The search looked for a maximum zone-centre phonon frequency without LO shift of 159 cm⁻¹, within 10 cm⁻¹, among 10 crystals of space group R3m that contain antimony. Each candidate was calculated in turn in UPET at the PET-OMat-S level. Below, the already known mean atomic mass is listed for every candidate.

| candidate | mean atomic mass (u) |
|---|---|
| Al2Ga3Sb2P3 | 60 |
| ZnAlSbSe | 73 |
| ZnAlSbTe | 85 |
| In2Au2SnSb | 144 |
| Al4SbAsP2 | 46 |
| In4AuSb5 | 127 |
| Ga7Sb4P3 | 76 |
| AlGaIn3Sb5 | 105 |
| In2Au3Sb5 | 143 |
| AlSbAsP | 64 |

The search was guided by a trend seen earlier for crystals of space group R3m that contain antimony: where the mean atomic mass was higher, the maximum zone-centre phonon frequency without LO shift was mostly lower.

1. For the first candidate, In2Au2SnSb, the result was 113 cm⁻¹.
2. A candidate with a lower mean atomic mass was needed because the result was too low. In4AuSb5, with 127 u, gave 164 cm⁻¹.

This was the crystal sought, and the search ended after two runs.